The question now is which of 10 crystals that contain boron has a band gap of 4.99 eV, to within 0.10 eV. I calculate the band gap with HSE06 in VASP, one candidate at a time. For the structures I relied on a prior relaxation with PBEsol, a separate method from the one behind these numbers.

The table below lists the mean atomic mass of each candidate, which is already known.

| candidate | mean atomic mass (u) |
|---|---|
| B3SbAs2 (P3m1) | 50.67 |
| GaAg2BTeSe3 (P1) | 82.60 |
| B3SbP2 (Imm2) | 36.02 |
| Al3Ga2B3N8 (Pm) | 22.80 |
| Al2InB3N6 (P3m1) | 23.77 |
| Al2BAsP2 (I-4m2) | 33.61 |
| Sc2Al4GaBN8 (I-4m2) | 24.40 |
| Al2InBN4 (P3m1) | 29.45 |
| In2B2SbP3 (Fmm2) | 58.24 |
| B4Sb2AsP (R3m) | 49.08 |

Within crystals that contain boron, earlier results point to a trend: the mean atomic mass and the band gap mostly move in opposite directions. I choose the next candidate with this in mind.

To begin, I calculate Al2InBN4 and obtain a band gap of 2.27 eV. That is too low, so I turn to a crystal with a lower mean atomic mass: Al3Ga2B3N8, at 22.80 u. It gives 4.92 eV. This is close enough to the target of 4.99 eV, so I stop here with this crystal after two runs.